# Finding a crystal with a given maximum gap near the Fermi level among tin-doped crystals

The task is to pick, from 12 tin-doped crystals, one with a maximum gap near the Fermi level of 3.33 eV, allowing 0.10 eV either way. The maximum gap near the Fermi level of each candidate is calculated with PBEsol in the unnamed code, one at a time. The table below lists the distance to the site's neighbours for each candidate, taken from earlier calculations.

```
candidate,crystal structure,defect,mean distance to neighbours (Å)
Ga2TeSe2,I4_1md,"Sn-doped, cell of 40 atoms",2.790
AlAs,wurtzite,"Sn-doped, cell of 48 atoms",2.669
FeAsS,P2_1/c,"Sn-doped, cell of 36 atoms",2.490
GaAlAs2,R3m,"Sn-doped, cell of 28 atoms",2.632
YGaO3,Pnma,"Sn-doped, cell of 40 atoms",2.118
Al3GaSb2AsP,Pm,"Sn-doped, cell of 32 atoms",2.628
CaAl2O4,P2_1/m,"Sn-doped, cell of 28 atoms",2.170
K5CuSb2,R-3m,"Sn-doped, +1.2% biaxial strain in the (0001) plane, cell of 32 atoms",2.486
InS,–,"Sn-doped, sheet, cell of 36 atoms",2.661
InBiC3N6,R3c,"Sn-doped, cell of 44 atoms",2.321
Ti3PbO7,P2_1/m,"Sn-doped, cell of 44 atoms",2.394
Zn2GaAgSe4,I-42m,"Sn-doped, cell of 32 atoms",2.676
```

Earlier results for tin-doped crystals show that those with a larger distance to the site's neighbours mostly have a smaller maximum gap near the Fermi level. We used this to guide our choice of candidates.

We begin the search with Sn-doped Ti3PbO7 and obtain a maximum gap near the Fermi level of 1.49 eV. This is too low, so we next take a crystal with a smaller distance to the site's neighbours: Sn-doped YGaO3, whose distance to the site's neighbours is 2.118 Å. It gives 3.39 eV. With this result the crystal meets the requirement, and the search stops.